Calculations with VASP at the PBEsol level were carried out candidate by candidate to find which of 16 crystals that contain calcium has a formation energy of -3.299 eV/atom within 0.100 eV/atom.

For each candidate, the table below gives the volume per atom obtained in earlier calculations.

```
candidate	structure	volume per atom (Å³)
SrCa2S3	P-3m1	23.8
Ca2Si2As3Br3	Cm	26.8
SrCa3	Cu3Au type	43.2
CaTi2ZnO6	P4/mmm	11.2
CaAuBi	half-Heusler	26.8
SrCa3As2H2	Fmmm	22.4
CaSnB2O6	R-3	11.0
CaCuPt4	Cmmm	17.1
Ba3CaSi8	Cmmm	23.5
CaMg14Ta	P-6m2	22.6
CaSc2Si2	P4mm	29.0
Ca5MgSe6	Cm	33.0
CaHfAl2O6	Pmma	9.8
CaLuScTe2Se2	P2/m	28.2
BaCaVO4	I4mm	13.2
Ca2ZrTiO6	I4/m	12.0
```

For crystals that contain calcium, earlier results indicate that the formation energy is mostly higher where the volume per atom is larger. We use this to guide the choice. For the first candidate, CaTi2ZnO6, the calculation gives -2.588 eV/atom. With the result above the target, we turned to CaHfAl2O6, whose volume per atom of 9.8 Å³ is smaller, and found -3.231 eV/atom. The search therefore ends with this crystal, which is the one that was sought.